Wanted is the biaxial strain in the (0001) plane at which the volume per atom of GeBi4Te7 (P-3m1) comes to 33.108 Å³, give or take 0.030 Å³. The answer comes from calculations with rev-vdW-DF2 in Quantum ESPRESSO. The available settings are limited to -1, -0.5, 0, +0.5 and +1 %.

The search starts at 0 %. The result is 33.340 Å³. So far the value is too high. It is known that stretching a crystal usually gives it more volume. This points to -0.5 % as the next setting. The result is 33.127 Å³. This is within the tolerance. The search ends.